For MoP (WC type), I'm looking for the share of P replaced by C that gives a volume per atom of 13.785 Å³ ± 0.300 Å³, using OFR2 in VASP. The runs are limited to the following settings: 0, 33.3, 66.7 and 100 %.

Starting point 66.7 %, result 11.736 Å³. That's too low, and one run doesn't show which way to go, so the next is at 0 %. It gives 14.334 Å³. Since the target falls between 0 % and 66.7 %, I tried 33.3 % in between and got 13.019 Å³. Between 0 % and 33.3 % there is no other setting, and the target of 13.785 Å³ sits between their results. Neither is within the tolerance. The nearer one is 0 %, giving 14.334 Å³. Drawing a straight line between the two gives about 14 % for the target.